### Target transverse strain of Mo (bcc) by varying the strain along [001] under uniaxial stress

At which strain along [001] under uniaxial stress does the transverse strain of Mo (bcc) reach 0.6 %, within 0.1 %? Calculations with AM05 in VASP answer this. No setting other than -2.4, -1.2, +1.2 and +2.4 % can be run.

A first calculation at +1.2 % yields -0.3 %. With the value too low and given that a crystal that is stretched in one direction usually shrinks across it, the search continues at -1.2 %: 0.3 %.

A linear estimate from the last two runs puts the target at about -2.4 %, so we run the closest setting, -2.4 %, and get 0.6 %. That is within tolerance, so no further run is needed. The search took three runs.